**Tuning Mg2Si (antifluorite) to a target mean nearest-neighbour distance by way of the share of Mg replaced by Zn**

For Mg2Si (antifluorite), the share of Mg replaced by Zn is varied until the mean nearest-neighbour distance is 2.62 Å within 0.01 Å. Each run is an r2SCAN calculation in the unnamed code. Calculations are available at 0, 25, 50, 87.5 and 100 % and at no other settings.

The first run, at 87.5 %, gives 2.54 Å. Too low. With one point the direction is unknown, so the next run is at 25 %, giving 2.69 Å. A straight line through the last two runs reaches the target at about 54 %. The nearest available setting is 50 %, which gives 2.62 Å. Target reached within the tolerance after three runs, so no further runs are needed.

Full run list, in order:

```
share replaced (%)  mean nearest-neighbour distance (Å)
87.5                                               2.54
25                                                 2.69
50                                                 2.62
```